Which of 12 crystals that contain molybdenum has a density of 8.924 g/cm³, within 0.300 g/cm³, is examined here with r2SCAN in VASP 6.6.1, the density being calculated for one candidate at a time.

The mean atomic mass is already known for each candidate and is listed in the following table.

| candidate | mean atomic mass (u) |
|---|---|
| WMo2 (CdI2 type) | 125.25 |
| TaNbAl12Mo2 (Pmmm) | 49.35 |
| WMo (CsCl type) | 139.90 |
| Cr3Mo3Si2 (R32) | 62.50 |
| TiMo3 (Cmmm) | 83.93 |
| MoSiGe (Fdd2) | 65.55 |
| AlMo2 (I4/mmm) | 72.96 |
| Nb3MoCN2 (I4mm) | 59.24 |
| Mo2Si (P-31m) | 73.33 |
| ZrMoCN (R3m) | 53.30 |
| CrMo (Cmmm) | 73.97 |
| TiMo7 (Cmmm) | 89.94 |

The choice of candidates was guided by earlier results for crystals that contain molybdenum, according to which those with a higher mean atomic mass mostly show a higher density. Calculation of WMo2 as the first candidate yields 13.243 g/cm³. The value is too high, and TiMo3, having a lower mean atomic mass of 83.93 u, is therefore examined. It gives 8.835 g/cm³. This crystal is therefore the one that was sought, and the search was concluded after two runs.